Target elastic constant C44 in crystals of space group I4/mmm

We look for an elastic constant C44 of 34 GPa, within 1 GPa, among 10 crystals of space group I4/mmm. Each candidate gets its own SevenNet-0 calculation in SevenNet. Earlier calculations give the mean nearest-neighbour distance for each candidate. The values are listed below.

```json
[
  {"candidate": "SrVBi2", "mean nearest-neighbour distance (Å)": 3.103},
  {"candidate": "Sr4As2O", "mean nearest-neighbour distance (Å)": 2.760},
  {"candidate": "Cs2Sn2BrCl5", "mean nearest-neighbour distance (Å)": 3.062},
  {"candidate": "Sr4Bi2O", "mean nearest-neighbour distance (Å)": 2.892},
  {"candidate": "LiAgO", "mean nearest-neighbour distance (Å)": 2.019},
  {"candidate": "Fe4CoNi3", "mean nearest-neighbour distance (Å)": 2.516},
  {"candidate": "Sr4Sb2O", "mean nearest-neighbour distance (Å)": 2.864},
  {"candidate": "Ag5Au4", "mean nearest-neighbour distance (Å)": 2.934},
  {"candidate": "Cd4Ag5", "mean nearest-neighbour distance (Å)": 2.932},
  {"candidate": "Al2NiPt", "mean nearest-neighbour distance (Å)": 2.593}
]
```

For crystals of space group I4/mmm, mean nearest-neighbour distance and elastic constant C44 mostly move in opposite directions in earlier results. A larger mean nearest-neighbour distance thus points to a lower elastic constant C44. This rule is limited to crystals of space group I4/mmm. First comes SrVBi2. The calculated elastic constant C44 is 13 GPa. Since the result is too low, the next choice is Sr4As2O, with a smaller mean nearest-neighbour distance of 2.760 Å. The calculation gives 14 GPa. The result is below the target, so we pick a crystal with a smaller mean nearest-neighbour distance. This is Al2NiPt, with 2.593 Å. It yields 39 GPa. The range from 2.593 Å to 2.760 Å is where the wanted mean nearest-neighbour distance should lie. That range follows from the results so far and the rule that guided the search. It contains no untried candidate. The closest result was 39 GPa, for Al2NiPt. The search ends here without a match.